For GaAlAs2 (P-4m2), the thickness of a film with (100) faces giving an electron affinity of 4.096 eV (within 0.040 eV) is determined by a series of HSE06@PBE runs in GPAW 26.7.0. Prior to these calculations, the structures had been relaxed with PBE. No settings other than 6.1, 10.2, 14.3 and 18.3 Å were considered in the runs.

A first run at 18.3 Å gives 3.878 eV. The first run was made at the extreme setting and gave a value that is too low, so only settings on one side remain. The next run, at 14.3 Å, gives 3.976 eV. The last step went the right way but not far enough, so 10.2 Å, further on, is tried next. It gives 4.080 eV. The target of 4.096 eV is met at 10.2 Å, with 4.080 eV, after three runs.